The task is to pick from 11 single layers that contain sulfur the one whose electron affinity comes within 0.07 eV of 4.87 eV. Calculations with HSE06 in VASP 6.6.1 are run for one candidate at a time. The crystal structures used here had been relaxed beforehand with another method, PBE+D3(BJ).

For each candidate, the band gap has been calculated before, and we gather these values in the table below.

| candidate | band gap (eV) |
|---|---|
| TiS3 | 1.14 |
| As2S3 | 2.91 |
| Hf2TiSnS8 | 1.33 |
| HfS2 | 2.03 |
| Al2Cu2Bi2S3Cl8 | 2.33 |
| WMo2S6 | 2.21 |
| WMo3S8 | 2.40 |
| Cu2WS4 | 2.52 |
| Sb2TeSeS | 1.06 |
| HfSnS4 | 1.16 |
| Hf2SeS3 | 1.59 |

For single layers that contain sulfur, earlier results indicate that band gap and electron affinity mostly run against each other. A larger band gap tends to mean a smaller value of electron affinity, and we let this steer the search.

The first candidate is WMo2S6, and its electron affinity comes out as 4.03 eV. The value lies below the target, so the next candidate should have a smaller band gap. We take Hf2SeS3, with 1.59 eV, and obtain 4.91 eV. This is the crystal we were looking for, and it took two runs to find it.